**Matching a required mean nearest-neighbour distance within a set of crystals that contain oxygen**

Let us find, among 9 crystals that contain oxygen, one whose mean nearest-neighbour distance is 1.915 Å within 0.010 Å. We calculate the candidates one by one with PBEsol in Quantum ESPRESSO 7.5. We already know the mean atomic mass of every candidate, as listed below.

\begin{tabular}{lr}
\hline
candidate & mean atomic mass (u) \\
\hline
NbAsO4 (Pna2\_1) & 38.64 \\
La4CrWO12 (Amm2) & 54.64 \\
Li8TiO6 (P6\_3cm) & 13.29 \\
SiGeO4 (Cmmm) & 27.45 \\
La2GePbO6 (P4/mmm) & 65.36 \\
KClO3 (P2\_1/m) & 24.51 \\
HfSi2Ge4SnO16 (C2/m) & 37.49 \\
RbLaAu4O8 (I-4) & 81.45 \\
CaAl2O4 (P2\_1/m) & 22.58 \\
\hline
\end{tabular}

This trend holds for crystals that contain oxygen in earlier results: a higher mean atomic mass mostly comes with a larger mean nearest-neighbour distance. It helps us decide which candidate to try. We start with SiGeO4, which gives 1.809 Å. This is too low, so a crystal with a higher mean atomic mass is chosen next: NbAsO4, with a mean atomic mass of 38.64 u. It gives 1.856 Å. Drawing a straight line through the last two points, we expect the target near a mean atomic mass of 52.69 u. The closest candidate left is La4CrWO12, at 54.64 u. Its result is 2.019 Å. The search ends without finding a suitable crystal. By our rule and the values computed so far, the mean atomic mass should lie between 38.64 u and 54.64 u, yet none of the remaining candidates falls there. The closest result was for NbAsO4, which gave 1.856 Å.